The minimum direct gap of AlGa2As3 (P3m1) should reach 1.393 eV, within 0.030 eV. The biaxial strain in the (0001) plane needed for this is found by GLLB-SC calculations in GPAW. The crystal structures were relaxed beforehand with PBEsol. Results can be obtained for -1.2, 0, +1.2 and +2.4 %, but not for intermediate or other settings.

At 0 %, the first run yields 1.256 eV. The result falls short of the target, but one run cannot show the direction. A second run, at +1.2 %, yields 1.079 eV.

By linear estimate from the last two runs, the target lies at about -0.9 %. The run at -1.2 %, the nearest setting available, gives 1.398 eV. This satisfies the target within tolerance, and the search ends.

The runs, listed in the order in which they were made:

```
strain (%)  minimum direct gap (eV)
0                             1.256
1.2                           1.079
-1.2                          1.398
```